Out of 9 crystals of space group Ima2, which one has a formation energy of -0.44 eV/atom (within 0.08 eV/atom)? To find out, we calculated the formation energy for the candidates one after the other, using r2SCAN in GPAW 26.7.0.

We start from the mean nearest-neighbour distances of the candidates, which were calculated before:

```
candidate  mean nearest-neighbour distance (Å)
Sr2In2O5                                  2.17
GeSnSeS3                                  2.48
GaInTeSe                                  2.82
FeSnPb                                    2.83
In2Pb2O5                                  2.16
HfTaSi                                    2.66
In2TeS                                    2.81
GaInSbAs                                  2.58
Ba2In2O5                                  2.22
```

To pick candidates, we used a trend from earlier results for crystals of space group Ima2. There, a larger mean nearest-neighbour distance mostly comes with a higher formation energy. We started with Sr2In2O5, which gives -2.35 eV/atom. This is lower than we want, so we went to In2TeS, whose mean nearest-neighbour distance of 2.81 Å is larger. We get -0.46 eV/atom. Since this is within the tolerance of the target, we can stop here.